Target: a density of 6.993 g/cm³ (tolerance 0.010 g/cm³) for ZnGeN2 (R-3m), adjusted through the biaxial strain in the (10-10) plane. Method: PBEsol, CP2K 2026.2. Within this data set, the setting takes the values 0, +0.5, +1 and +1.5 % only.

At +0.5 %, the first calculation yields 7.011 g/cm³.

It is known that stretching a crystal usually lowers its density. As the value so far is too high, the next run used +1 % and yielded 6.961 g/cm³.

Between the adjacent settings +0.5 % and +1 % the result passes the target of 6.993 g/cm³, but at neither setting is it within the tolerance. The best available setting is +0.5 % (7.011 g/cm³). Interpolating linearly gives approximately +0.68 %.